I want to find the pressure at which the mean nearest-neighbour distance of SiSnPb2Sb4 (I-4) reaches 2.8841 Å, within 0.0030 Å, using PBEsol calculations in VASP. Runs are possible at 0, 1.5, 3 and 4.5 GPa and at no other setting.

At 0 GPa the result is 2.9039 Å. The current value is too high, and pressure usually brings the atoms closer together. That points me to 3 GPa, which came out at 2.8660 Å. The linear estimate from the last two runs is about 1.6 GPa. I used 1.5 GPa, the closest setting, and got 2.8847 Å. This is within tolerance, so the search ends after three runs.

All runs from this entry, in the order I carried them out, are in the table below.

| pressure (GPa) | mean nearest-neighbour distance (Å) |
|---|---|
| 0 | 2.9039 |
| 3 | 2.8660 |
| 1.5 | 2.8847 |